**Share of N replaced by C required for a given density of states near the Fermi level of ZrN (rock salt)**

This entry determines the share of N replaced by C at which the density of states near the Fermi level of ZrN (rock salt) reaches 0.200 states/eV per atom, within 0.008 states/eV per atom, using PBEsol calculations in VASP 6.6.1. The data cover the settings 0, 25, 50, 75 and 100 % and no others.

Starting at 100 % yields 0.159 states/eV per atom.

Too low a value at the very first setting, which lies at one end of the range, leaves settings on one side only. Of these, 75 % is tried next and gives 0.201 states/eV per atom.

With that, the result lies within the tolerance, and the search stops after two runs.